Search among cadmium-doped crystals for a target substitution energy

The question was which of 10 cadmium-doped crystals had a substitution energy of 1.568 eV, within 0.200 eV. It was answered by SevenNet-0+D3(BJ) calculations in SevenNet 0.13.0, one candidate after another. Values of the change in volume per atom were available from earlier calculations for all candidates. They are collected in the table below.

```
candidate  crystal structure                                                                 defect  change in volume (%)
GaAgSe2                I-42d                                             Cd-doped, cell of 40 atoms                  1.03
LaSc2AlO6                 R3                                             Cd-doped, cell of 40 atoms                  2.65
Ga2InP3                 P3m1                                             Cd-doped, cell of 24 atoms                  1.96
Ga2TeSe                  R3m                                             Cd-doped, cell of 28 atoms                  1.35
GaS                 P6_3/mmc  Cd-doped, −2.25% biaxial strain in the (0001) plane, cell of 32 atoms                  0.07
Sc4AlN5                 R-3m                                             Cd-doped, cell of 40 atoms                  2.52
BiSBr                   Pnma                                             Cd-doped, cell of 24 atoms                 -1.04
Al2GaInO6                 R3                                             Cd-doped, cell of 40 atoms                  0.55
Sc2TaNbO8                 P2                                             Cd-doped, cell of 24 atoms                  3.32
Ga5InP6                 Pmm2                                             Cd-doped, cell of 24 atoms                  2.22
```

Earlier results for cadmium-doped crystals showed that those with a larger change in volume per atom mostly had a higher substitution energy. This guided the choice of candidates.

The search began with Cd-doped Ga2InP3, whose substitution energy came out as 1.040 eV. The result was below the target, and the next candidate was chosen with a larger change in volume per atom. This was Cd-doped Ga5InP6 (2.22 %), which gave 1.153 eV. The value fell short of the target, so the search moved to a larger change in volume per atom, taking Cd-doped Sc4AlN5 (2.52 %). It gave 4.420 eV. The search ended without a match. Based on the results obtained and the rule that guided the search, the wanted crystal was expected to have a change in volume per atom between 2.22 % and 2.52 %, but none of the untried candidates fell in that range. The closest result was that of Cd-doped Ga5InP6, at 1.153 eV.